Among 10 crystals of space group Pm-3m, one is wanted with a shear modulus of 39.0 GPa, give or take 2.0 GPa. The shear modulus comes from PET-OMAD-S calculations in UPET, run for one candidate at a time. Earlier calculations already give the volume per atom for every candidate, as listed here.

```
candidate  volume per atom (Å³)
La4Se3S                    26.8
Y3PbC                      22.9
Rb3AgCl4                   30.9
Ca4SeS3                    23.1
Na4BrCl3                   23.1
Mg3PbS4                    20.0
BaSr3S4                    28.1
Ta3AlC                     15.2
Se                         21.6
Sc4SbAs3                   21.1
```

In earlier results for crystals of space group Pm-3m, the ones with a larger volume per atom mostly had a lower shear modulus. This serves as a guide for the search.

A first calculation for Ta3AlC yields a shear modulus of 57.7 GPa.

That is above the target. Next comes Mg3PbS4, with a larger volume per atom of 20.0 Å³, and it gives 40.9 GPa.

The result falls within the tolerance, so this crystal is the answer and no more candidates need checking.